The target is an elastic constant C13 of 58.8 GPa, within 2.0 GPa. There are 8 crystals that contain zinc to choose from. Candidates are calculated one by one, using r2SCAN in the unnamed plane-wave code. For each candidate, the formation energy has already been calculated. The values are collected below.

```
candidate  structure  formation energy (eV/atom)
TiZnCu2S4      I-42m                     −0.9240
CaZnO2         P-6m2                     −2.2109
HgZnTe2       P6_3mc                     −0.3570
MgZn5Te5S       P3m1                     −0.6585
Zn2SeO         P-4m2                     −1.1062
MgZn2O3       P6_3mc                     −2.0431
Zn2HgTe3      P6_3mc                     −0.4138
ZnAlSeN          R3m                     −0.7140
```

For crystals that contain zinc, earlier results link two properties. When the formation energy is higher, the elastic constant C13 is mostly lower. The search follows this trend.

Start with HgZnTe2. The calculation gives 27.9 GPa.

That is too low. So the next crystal should have a lower formation energy. The choice is Zn2SeO, with a formation energy of −1.1062 eV/atom. It gives 79.2 GPa.

A linear estimate points to a formation energy of roughly −0.8083 eV/atom. Of the remaining crystals, ZnAlSeN is closest, with −0.7140 eV/atom. The calculation gives 58.4 GPa.

The search ends here. This crystal is the one sought.